The task is to find, among 12 crystals of the CsCl type, a crystal with a density of 6.887 g/cm³ within 0.300 g/cm³. We calculate one candidate after another with PBEsol, using the unnamed plane-wave code. The following table gives the mean atomic mass for each candidate, which is known before the search.

| candidate | mean atomic mass (u) |
|---|---|
| GaAg | 88.8 |
| ScPd | 75.7 |
| GaN | 41.9 |
| CuPd | 85.0 |
| FePt | 125.5 |
| ZnO | 40.7 |
| AlRu | 64.0 |
| NbTe | 110.3 |
| MgPd | 65.4 |
| CoO | 37.5 |
| NaY | 55.9 |
| ZrIr | 141.7 |

To choose the next candidate, I rely on earlier results for crystals of the CsCl type: those with a higher mean atomic mass mostly have a higher density.

We begin the search with ScPd. Its density comes out as 7.211 g/cm³. This is above the target, so we pick a crystal with a lower mean atomic mass next: MgPd, with a mean atomic mass of 65.4 u. It gives 6.993 g/cm³. That is close enough to 6.887 g/cm³, and the search ends with this crystal.